Locating the biaxial strain in the (10-10) plane at which Y3ScO6 (R3) reaches a target volume per atom

Using VASP with PBEsol, we locate the biaxial strain in the (10-10) plane at which Y3ScO6 (R3) reaches a volume per atom of 13.587 Å³ to within 0.010 Å³. The available settings are limited to -0.5, 0, +0.5 and +1 %.

Our starting point is 0 %, with a result of 13.515 Å³.

We know that stretching a crystal usually gives it more volume. As the present value is too low, the search continues with +0.5 % and obtains 13.591 Å³. This satisfies the tolerance, and the search concludes.